This memo tracks a search over 10 crystals of space group I-4m2 that contain sulfur. Target elastic constant C11: 69.9 GPa, within 3.0 GPa. Runs use Stillinger-Weber in LAMMPS, one crystal at a time. Earlier runs already give the volume per atom for all candidates. See the table.

```json
[
  {"candidate": "Hg3Se2S", "volume per atom (Å³)": 27.09},
  {"candidate": "Cd3Se2S", "volume per atom (Å³)": 26.71},
  {"candidate": "Zn5TeS4", "volume per atom (Å³)": 21.68},
  {"candidate": "Zn3Se2S", "volume per atom (Å³)": 21.89},
  {"candidate": "Zn4CdS5", "volume per atom (Å³)": 20.72},
  {"candidate": "Zn5Te2SeS2", "volume per atom (Å³)": 24.00},
  {"candidate": "Cd2HgSeS2", "volume per atom (Å³)": 25.85},
  {"candidate": "Zn2HgS3", "volume per atom (Å³)": 21.46},
  {"candidate": "Hg3Te2S", "volume per atom (Å³)": 30.58},
  {"candidate": "ZnHg6S7", "volume per atom (Å³)": 24.28}
]
```

In earlier results for crystals of space group I-4m2 that contain sulfur, volume per atom and elastic constant C11 mostly move in opposite directions. A larger volume per atom points to a lower elastic constant C11. The next candidate is picked on that basis. Zn5TeS4 is calculated first and gives 159.6 GPa. Too high. Next is a crystal with a larger volume per atom: Hg3Te2S, at 30.58 Å³. It gives 70.9 GPa. This crystal fits the target 69.9 GPa. The search ends here, after two runs.